At which strain along [010] under uniaxial stress does WMo2 (Fmmm) attain a transverse strain of 0.30 %, to within 0.06 %? This was determined from EAM calculations performed with LAMMPS 22 Jul 2025. Calculations are available only at the following settings: -2, -1, +1 and +2 %.

An initial calculation at +1 % yields -0.29 %. It is known that a crystal that is stretched in one direction usually shrinks across it. As the value so far was too low, the search moved to -2 %, where the result was 0.63 %. From a linear estimate based on the last two runs, the target should be reached near -0.9 %. The run at -1 %, the nearest available setting, gives 0.31 %. This agrees with the target of 0.30 % within the tolerance, and the search ends after three runs.